# The minimum optical phonon frequency of crystals of space group P-6: finding a match to a target

One at a time, 11 crystals of space group P-6 are calculated with PET-OMat-S in UPET until one has a minimum optical phonon frequency of 148.16 cm⁻¹, within 3.00 cm⁻¹. The table lists the bulk modulus of each candidate from earlier calculations.

| candidate | bulk modulus (GPa) |
|---|---|
| TiTaN2 | 257 |
| HfTi5O6 | 215 |
| Co6SiGe2 | 181 |
| Ti3Co3Si2Ge | 173 |
| NbMoN2 | 296 |
| HfMoN2 | 274 |
| Ba3Sr3V2N6 | 29 |
| Lu3Mn3Ga2Si | 80 |
| Zr6SiSnB | 117 |
| VRu4Ge | 186 |
| Ta2WN3 | 322 |

The choice is guided by earlier results for crystals of space group P-6: where the bulk modulus is higher, the minimum optical phonon frequency is mostly higher as well. Calculated first, Ti3Co3Si2Ge gives 65.97 cm⁻¹. The value is too low, so Ta2WN3 is tried next for its higher bulk modulus of 322 GPa. It gives 146.68 cm⁻¹. The search therefore ends here with the crystal sought.